### Looking through crystals of space group P4/nmm for a target mean nearest-neighbour distance

We look for a crystal among 14 crystals of space group P4/nmm whose mean nearest-neighbour distance is 2.4445 Å, within 0.0300 Å. The mean nearest-neighbour distance is calculated with MACE-MPA-0, using MACE, for one candidate after the other. For every candidate, the mean atomic mass is already known. It is given in the following table.

```
candidate   mean atomic mass (u)
CoNiSi4                       38
ZrNiGe2                       74
BaIrGe                       134
ZrSiS                         50
TaPO5                         42
NiRhAs                        79
CsRbHgPdI6                   129
LaZnSbO                       86
ZrPtGe2                      108
LaPt2SiGe                    126
SrSnN2                        59
CoNiGe4                       68
NbCrC                         52
NbVC                          52
```

We can narrow the search with a trend seen in earlier results for crystals of space group P4/nmm: those with a higher mean atomic mass mostly also have a larger mean nearest-neighbour distance. We begin with ZrPtGe2. Its mean nearest-neighbour distance comes out as 2.7269 Å. That is too high. Moving to a lower mean atomic mass, we take LaZnSbO, whose mean atomic mass is 86 u. Its result is 2.5733 Å. The linear estimate from the last two results is a mean atomic mass of about 68 u. The closest remaining candidate is CoNiGe4, with 68 u, and it yields 2.4592 Å. After three runs, we have found a match: CoNiGe4, with 2.4592 Å.